The question here is which of 15 crystals of space group Pm that contain arsenic has a shear modulus of 24 GPa, within 1 GPa. We calculate the shear modulus for one candidate at a time, using PBEsol in VASP.

Earlier calculations provide the formation energy of every candidate, as summarized in the following table.

```
candidate     formation energy (eV/atom)
Al2GaInSb3As                      −0.131
Ga4As2BrCl                        −0.269
Al4Sb2AsP                         −0.273
Al3GaAs2P2                        −0.452
Al3BAs2P2                         −0.288
In4AsP3                           −0.190
Al3InAs2P2                        −0.415
Al4AsP3                           −0.536
Al2In2Sb3As                       −0.098
Ga4AsP3                           −0.367
Ga6Sb3AsP2                        −0.187
Al3GaSb2AsP                       −0.249
Ga4Sb2AsP                         −0.204
Al2In2SbAsP2                      −0.235
Ga2Sb2As3P                        −0.065
```

In crystals of space group Pm that contain arsenic, as earlier results show, the shear modulus mostly decreases as the formation energy becomes higher. This served as our guide in the search.

The search begins with Ga2Sb2As3P. Its shear modulus is 18 GPa.

Since the value is too low, the next choice is Al2GaInSb3As, with a lower formation energy of −0.131 eV/atom. Its result is 27 GPa.

The next candidate is chosen with a straight line through the last two results, which meets the target at a formation energy of about −0.109 eV/atom. This is closest to Al2In2Sb3As (−0.098 eV/atom), which gives 24 GPa.

That matches the target of 24 GPa, and the search stops after three runs.